## Biaxial strain in the (111) plane as a control on the in-plane stress of HfS2 (Fd-3m)

Which biaxial strain in the (111) plane gives HfS2 (Fd-3m) an in-plane stress of -1.89 GPa, within 0.30 GPa? We answer this with PET-MAD-S 1.6+D3(BJ) calculations in UPET. We treat the settings as a discrete list: -2, -1, +1 and +2 %. A run at any value outside this list is not possible.

We start with +1 % and obtain 1.11 GPa. The last value is too high, and more stretching needs more tensile stress. So we step to -2 %, where the calculation returns -2.48 GPa.

The results at -2 % and +1 % enclose the target. A run at -1 %, between them, gives -1.18 GPa. No available setting meets the tolerance. The target of -1.89 GPa falls between -2 % and -1 %, of which -2 % comes closer with -2.48 GPa. Interpolating linearly between them, we expect the target at roughly -1.5 %.